# The formation energy of crystals of space group Fmmm that contain lead and a search for a set value

Which of 8 crystals of space group Fmmm that contain lead has a formation energy of 0.23 eV/atom, within 0.02 eV/atom? We calculate the formation energy for one candidate at a time, using PBEsol in GPAW.

For each candidate, the volume per atom is already known from earlier calculations. The table shows these values.

| candidate | volume per atom (Å³) |
|---|---|
| Cd2SnPb5Te6Se2 | 30.082 |
| MgSnPb | 25.704 |
| MnHg2Pb2 | 25.199 |
| Cs2Pb2Br3Cl3 | 37.791 |
| ZnPbTeSe | 27.119 |
| AgSnPb | 24.009 |
| CdSnPb | 26.326 |
| Cd2Sn5PbTe6Se2 | 28.921 |

Earlier results for crystals of space group Fmmm that contain lead show a trend. Those with a larger volume per atom mostly have a lower formation energy. I used this to choose the next candidate. The first candidate is ZnPbTeSe. Its formation energy comes out as -0.04 eV/atom. Since the result is too low, we look for a smaller volume per atom. MnHg2Pb2 has 25.199 Å³. Its result is 0.22 eV/atom. This is within the tolerance of the target. So this is the crystal we were looking for.